The search covers 9 crystals of space group Pna2_1. The goal is a minimum optical phonon frequency of 58.07 cm⁻¹ within 3.00 cm⁻¹, calculated for each candidate in turn with PET-OMat-S in UPET. For each candidate you already know the mean atomic mass, as listed here.

<table>
<tr><th>candidate</th><th>mean atomic mass (u)</th></tr>
<tr><td>CdAs2</td><td>87.42</td></tr>
<tr><td>GaCuO2</td><td>41.32</td></tr>
<tr><td>MgSiN2</td><td>20.10</td></tr>
<tr><td>CdP2</td><td>58.12</td></tr>
<tr><td>VWC</td><td>82.26</td></tr>
<tr><td>TiWC</td><td>81.24</td></tr>
<tr><td>MgGeAs2</td><td>61.69</td></tr>
<tr><td>MgSiAs2</td><td>50.56</td></tr>
<tr><td>CdSb2</td><td>118.64</td></tr>
</table>

Among crystals of space group Pna2_1, those with a higher mean atomic mass mostly have a lower minimum optical phonon frequency in earlier results, and this guides our choice.

The first candidate is GaCuO2, and its minimum optical phonon frequency comes out as 64.24 cm⁻¹. That is too high, so the next candidate has a higher mean atomic mass: CdP2, with 58.12 u. It gives 56.79 cm⁻¹. The value is close enough to 58.07 cm⁻¹, so this crystal is the answer.